**Adjustment of strain along [0001] under uniaxial stress for a prescribed band gap of LuF3 (P-3m1)**

Calculations with r2SCAN in GPAW were used to determine the strain along [0001] under uniaxial stress at which the band gap of LuF3 (P-3m1) reaches 7.19 eV, within 0.01 eV. No settings other than -3.6, -2.4, -1.2 and 0 % were considered in the calculations.

The value obtained in the first run, at −3.6 %, is 7.08 eV. The extreme setting used first gave too low a value. Consequently, only the settings on one side were left to be tried, and the run with −2.4 % followed, yielding 7.14 eV. A linear estimate through the last two results gives about −1.4 %. The closest available setting, −1.2 %, is used next and yields 7.19 eV. This value lies within the tolerance, so the search was concluded after three runs.